Matching a wanted density within crystals that contain oxygen

Among 10 crystals that contain oxygen, one with a density of 4.45 g/cm³, within 0.08 g/cm³, is sought. Calculations use rigid-ion Morse in LAMMPS 22 Jul 2025, for one candidate at a time. The known mean atomic mass of the candidates is as follows.

| candidate | mean atomic mass (u) |
|---|---|
| TiFe2O5 (Cmcm) | 30 |
| TiSiSn2O8 (Immm) | 37 |
| Mg2Zn2SiGeO8 (Imm2) | 29 |
| TiZnO3 (C2/m) | 32 |
| Zn2SiO4 (Cmmm) | 32 |
| SiO2 (P3_121) | 20 |
| BaSc2ZrO6 (P4/mmm) | 41 |
| Mg2GeO4 (spinel) | 26 |
| BaSr2Zr3O9 (P4/mmm) | 49 |
| Mg3NiSi2O8 (Pmc2_1) | 23 |

Among crystals that contain oxygen, earlier results link a higher mean atomic mass to a higher density in most cases. This guides the search.

TiZnO3 is calculated first. It gives 4.69 g/cm³. The value exceeds the target. A lower mean atomic mass is called for. TiFe2O5 has 30 u and gives 4.50 g/cm³. This is the crystal that was looked for. The search took two runs.